Calculations with PET-OMat-S in UPET are used to find at which biaxial strain in the (001) plane the density of HfNiSiGe (Pm) comes to 9.014 g/cm³, within 0.020 g/cm³. Runs could be performed at -2.4, -1.2, 0, +1.2 and +2.4 % and at no other settings.

The search begins at +2.4 %, which gives 8.711 g/cm³. Here the value was too low, and stretching a crystal usually lowers its density. The next setting chosen on that basis was +1.2 %, giving 8.806 g/cm³. Drawing a straight line through the last two results puts the target near -1.4 %, so the next run is at -1.2 %, the closest setting available. It gives 9.023 g/cm³. With 9.023 g/cm³ at -1.2 %, the search ends after three runs.